Tuning the c-axis product of resistivity and mean free path of Zr2Ni (I4/mcm) by pressure

For Zr2Ni (I4/mcm), the pressure that gives a c-axis product of resistivity and mean free path of 12.13 ×10⁻¹⁶ Ω m², within 0.04 ×10⁻¹⁶ Ω m², is sought with PBEsol calculations in the unnamed code. Runs can be made at 0, 1.5, 3 and 6 GPa and at no other settings.

At 0 GPa, the result is 12.87 ×10⁻¹⁶ Ω m². The first run used the extreme setting and gave a value that is too high, so only settings on one side remain. The next is 1.5 GPa, which gives 12.59 ×10⁻¹⁶ Ω m². A straight line through the last two runs reaches the target at about 4.0 GPa. The nearest available setting, 3 GPa, gives 12.58 ×10⁻¹⁶ Ω m². Right direction, too short a step. The next run, at 6 GPa, gives 12.11 ×10⁻¹⁶ Ω m². This is within tolerance of the target, 12.13 ×10⁻¹⁶ Ω m², and the search ends after four runs.